Question: at which pressure does the volume per atom of MgCdSn2O6 (R3) reach 11.397 Å³, within 0.060 Å³? The answer is obtained from SevenNet-l3i5 calculations in SevenNet 0.13.0. Calculations are available only at 0, 4, 8 and 16 GPa.

An initial calculation at 0 GPa gives 12.598 Å³.
It is known that pressure lowers the volume per atom. As the value so far is too high, the search continued with 4 GPa. The result was 12.234 Å³.
By a linear estimate from the two latest runs, the target lies at about 13.2 GPa. The run is made at 16 GPa, the nearest possible setting, and gives 11.390 Å³.
This is within the tolerance of the target, and the search ends.